At what strain along [0001] under uniaxial stress does the transverse strain of RuBiO3 (R3c) reach -0.149 %, within 0.030 %? Calculations with PBE in Quantum ESPRESSO answer this question. The settings open to calculation are -1.5, -0.75, +0.75 and +1.5 %.

The search starts at +1.5 %, where the value is -0.321 %. At this stage the value is too low. Because a crystal that is stretched in one direction usually shrinks across it, the search moves to +0.75 %. The result is -0.165 %. This value is close enough to the target of -0.149 %. No further run is needed.